Which biaxial strain in the (0001) plane gives MgTe (wurtzite) a maximum zone-centre phonon frequency without LO shift of 262.8 cm⁻¹, within 0.8 cm⁻¹, is the question here, and calculations with PBE in GPAW settle it. We restrict the runs to -1.5, -0.75, 0, +0.75 and +1.5 %, and no intermediate settings are computed.

The first run, at 0 %, gives 255.3 cm⁻¹. The value lies below the target. One run alone does not reveal the direction, so we try +1.5 % next and obtain 248.0 cm⁻¹. From the last two runs, a linear estimate gives about -1.54 %. The nearest setting we can use is -1.5 %, which yields 263.2 cm⁻¹. This is within the tolerance of the target value, so the search ends.